This search covers 9 crystals of space group I4/mmm that contain nickel. The target density is 9.014 g/cm³, with a tolerance of 0.200 g/cm³. One candidate at a time is calculated with SevenNet-0, using SevenNet.

The following table gives one known value per candidate, the mean atomic mass.

```
candidate,mean atomic mass (u)
K2NiF4,30.41
AlCo2Ni,50.89
CaNi2As2,61.46
SrNi2Ge2,70.05
CoNi2Ge6,68.01
CoNi2Si6,38.31
CoNi2Sn6,98.73
Al2NiPt,76.93
LuGa2Ni2C,73.97
```

Among crystals of space group I4/mmm that contain nickel, a higher mean atomic mass mostly goes with a higher density. Earlier results show this. We use it to choose the next candidate.

The first candidate is K2NiF4. Its density comes out at 3.195 g/cm³. The value is too low. We therefore choose a crystal with a higher mean atomic mass. That crystal is Al2NiPt, with 76.93 u. It gives 9.517 g/cm³. A linear estimate from the last two results points to a mean atomic mass of about 73.23 u. The closest remaining candidate is LuGa2Ni2C, with 73.97 u. Its result is 8.435 g/cm³. The search ends here without a match. The results so far, together with the rule that guided the search, place the wanted mean atomic mass between 73.97 u and 76.93 u. None of the untried candidates has a mean atomic mass in that range. The closest result was that of Al2NiPt, at 9.517 g/cm³.